**Which biaxial strain in the (0001) plane gives the target strain normal to the plane in Sc6InN7 (R-3m)**

At which biaxial strain in the (0001) plane does the strain normal to the plane of Sc6InN7 (R-3m) reach 0.702 %, to within 0.100 %? Calculations with MACE-MPA-0 in MACE 0.3.16 answer this. Calculations are limited to -3, -1.5, +1.5 and +3 %.

Starting at +1.5 %, the value comes out at -0.664 %.

-1.5 % is tried next because the value so far is too low and a crystal that is stretched in a plane usually gets thinner across it. The result is 0.677 %.

That meets the target of 0.702 % within the tolerance, so no further runs are needed.